**Finding the biaxial strain in the (0001) plane that gives GaCuO2 (P6_3/mmc) a chosen density**

Which biaxial strain in the (0001) plane gives GaCuO2 (P6_3/mmc) a density of 6.311 g/cm³, within 0.020 g/cm³? To find out, we calculate the density with r2SCAN+D3(BJ) in the unnamed plane-wave code at several settings. The choice is restricted to 0, +1, +2 and +3 %, since these are the only settings at which a run can be made.

Our first calculation is made at 0 %. It gives 6.370 g/cm³.

So far the value is too high. Physics gives a clear hint here: stretching a crystal usually lowers its density. Following that hint, we move to +1 % and obtain 6.270 g/cm³. No available setting meets the tolerance. The neighbours 0 % and +1 % bracket 6.311 g/cm³, yet both miss it by too much. The best we can offer is +1 %, which gives 6.270 g/cm³. Interpolating linearly between them puts the target at roughly +0.6 %.